Goal: among 9 crystals of two elements, one with a band gap of 2.65 eV, within 0.20 eV. Candidates run one by one with LAK in VASP 6.6.1. Geometries come from an earlier relaxation with r2SCAN+D3(BJ).

Mean atomic mass is known for all candidates and listed here:

| candidate | mean atomic mass (u) |
|---|---|
| P4S5 (P2_1/m) | 31.6 |
| H2O (Cmc2_1) | 6.0 |
| H2O (C222_1) | 6.0 |
| WS2 (P6_3/mmc) | 82.7 |
| ZrSe2 (CdI2 type) | 83.1 |
| TaS2 (R3m) | 81.7 |
| SiP (Cmc2_1) | 29.5 |
| HfS2 (CdI2 type) | 80.9 |
| SiP (R-3m) | 29.5 |

In earlier results for crystals of two elements, the band gap is mostly smaller when the mean atomic mass is higher. This is used to pick candidates.

1. First candidate: ZrSe2, band gap 0.72 eV.
2. That is too low, so the next candidate has a lower mean atomic mass: P4S5, with 31.6 u. It gives 2.78 eV.

That meets the target. The search ends with this crystal after two runs.